Tuning the density of states near the Fermi level of HfRu (CsCl type) by thickness of a film with (110) faces

This search looks for the thickness of a film with (110) faces at which the density of states near the Fermi level of HfRu (CsCl type) hits 0.643 states/eV per atom to within 0.005 states/eV per atom, using PW91+SOC as implemented in FLEUR MaX-R8.1. The atomic positions and cell shapes used here were obtained earlier with PBEsol. The setup allows runs at 6.8, 9.1, 11.3 and 13.6 Å and at nothing in between.

We start at 9.1 Å and get 0.615 states/eV per atom.
Too low, but one point says nothing about the direction. A second run at 6.8 Å gives 0.643 states/eV per atom.
This is within the tolerance, and the search is complete after two runs.